The goal is to find, among 12 crystals of space group I4/mmm, one with a maximum zone-centre phonon frequency without LO shift of 214 cm⁻¹ ± 20 cm⁻¹. Each candidate is calculated with PBE in VASP.

The mean atomic mass is available for each candidate beforehand:

| candidate | mean atomic mass (u) |
|---|---|
| Hf3BC2 | 95.05 |
| ZrSi3 | 43.87 |
| CsTi2P2 | 58.12 |
| NaAgO | 48.95 |
| Mg2SiO4 | 20.10 |
| TaSi2 | 79.04 |
| HfSi2 | 78.22 |
| Pd2Pt | 135.97 |
| HfTi2N3 | 52.71 |
| Zr2Cu | 82.00 |
| Ag2Se | 98.24 |
| NbW2 | 153.53 |

In earlier results for crystals of space group I4/mmm, the maximum zone-centre phonon frequency without LO shift is mostly lower where the mean atomic mass is higher. The search relies on this within these crystals. The first candidate is Pd2Pt, with a maximum zone-centre phonon frequency without LO shift of 188 cm⁻¹. That is too low, so a crystal with a lower mean atomic mass comes next: Ag2Se, with a mean atomic mass of 98.24 u. It gives 68 cm⁻¹. This runs against the rule of thumb. The result for Ag2Se lies further from the target, so the mean atomic mass does not tell the whole story. Since the value is too low, we choose HfSi2, whose mean atomic mass is lower at 78.22 u. The result is 277 cm⁻¹. A straight line through the two latest results suggests a mean atomic mass of about 84.25 u. The next run is for Zr2Cu, at 82.00 u, and gives 209 cm⁻¹. With this result, the sought crystal is found and the search is complete.